Using PBEsol in the unnamed code, we determine at which biaxial strain in the (010) plane the mean nearest-neighbour distance of NaLi2Sc3N3Cl3 (Cm) comes to 2.2820 Å, within 0.0010 Å. For this question, results exist at -1.2, 0, +1.2 and +2.4 % only.

A first calculation at +1.2 % yields 2.2860 Å. Because stretching a crystal usually moves its atoms apart, a result that is too high tells us which side to search on. The next run uses −1.2 % and gives 2.2655 Å. Since the target falls between the values at −1.2 % and +1.2 %, we try 0 %, which lies between them, and obtain 2.2814 Å. This meets the target within the tolerance, and the search stops after three runs.